We look for the share of Ge replaced by Si that brings the longitudinal speed of sound of GeO2 (rutile) to 8.79 km/s within 0.20 km/s, using PBEsol in Quantum ESPRESSO. The set of possible settings consists of 0, 25, 50, 75 and 100 % and nothing in between.

We start at 75 % and obtain 10.44 km/s. Since the value is too high and the direction unknown, we add a run at 100 %. It returns 11.63 km/s.

A straight line through the last two runs reaches the target at about 40 %. The nearest available setting, 50 %, gives 9.47 km/s. A linear estimate puts the target at about 34 %. The closest available setting is 25 %, which yields 8.73 km/s. The result meets the target 8.79 km/s within the tolerance, and we stop here after four runs.